We look for a crystal among 9 crystals that contain palladium with a density of states near the Fermi level of 0.130 states/eV per atom. A deviation of up to 0.010 states/eV per atom is accepted. Each candidate is calculated separately with SIESTA at the LDA level. Before these calculations, all structures had been relaxed with PBE+D3(BJ).

For all candidates, the mean atomic mass is known in advance:

```
candidate    structure  mean atomic mass (u)
Ta2PdSe4S2        C2/m                    94
Nb2PdS6           C2/m                    54
Pd2Te2SeS         P3m1                    97
Ta2PdS6           C2/m                    73
Ta2PdSe2S4        C2/m                    84
Zr2AlPd3Cl2      I-4m2                    75
Nb2PdS3O3           Cm                    48
PdTeS             P3m1                    89
PdTe2        CdI2 type                   121
```

Earlier results for crystals that contain palladium show a trend. Those with a higher mean atomic mass mostly have a higher density of states near the Fermi level. We use this to guide the choice.

1. The search begins with Zr2AlPd3Cl2, which gives 0.553 states/eV per atom.
2. This is too high. So we pick a crystal with a lower mean atomic mass: Nb2PdS6, at 54 u. It gives 0.167 states/eV per atom.
3. The last two results suggest, by a straight line, a mean atomic mass of about 52 u. Among those left, Nb2PdS3O3 is nearest with 48 u. It yields 0.129 states/eV per atom.

This is the crystal the search was after. It took three runs to find it.